For 12 crystals that contain selenium, the band gap is computed candidate by candidate with PW91 in GPAW until one reaches 1.55 eV within 0.06 eV. The formation energy of the candidates, known from previous calculations, is listed below.

```
candidate  structure  formation energy (eV/atom)
Mg3ZnSe4       P-6m2                       -1.06
Li2AsPSe4         P1                       -0.56
Mn2SeS          P3m1                       -0.40
ZnHg2SeS2       P3m1                       -0.35
GaSe       NiAs type                       -0.38
CdPbTeSe        Pmm2                       -0.39
LiAsSe2           Cc                       -0.58
GaIn3Se4       I-42m                       -0.48
CdHgTeSe        Pmm2                       -0.37
BaSe       rock salt                       -2.09
ZnCd2SeS2       P3m1                       -0.66
Zn3CdSe4        Amm2                       -0.65
```

Candidates are ordered using a trend found earlier for crystals that contain selenium, in which a higher formation energy mostly goes with a smaller band gap.

For Mn2SeS, the first candidate, the calculated band gap is 0.00 eV. The value falls short of the target. BaSe, whose formation energy is lower at -2.09 eV/atom, is calculated next. It gives 1.96 eV. Since the result is too high, the next candidate has a higher formation energy. ZnCd2SeS2, with -0.66 eV/atom, gives 0.59 eV. The last value lies below the target. Moving to a lower formation energy, Mg3ZnSe4 (-1.06 eV/atom) is calculated, and 0.64 eV is obtained. Over four runs, the search yields no match. A formation energy between -2.09 eV/atom and -1.06 eV/atom is indicated for the sought crystal by the data obtained and by the search rule. Among the untried candidates, none lies within these bounds. BaSe gives the closest result, 1.96 eV.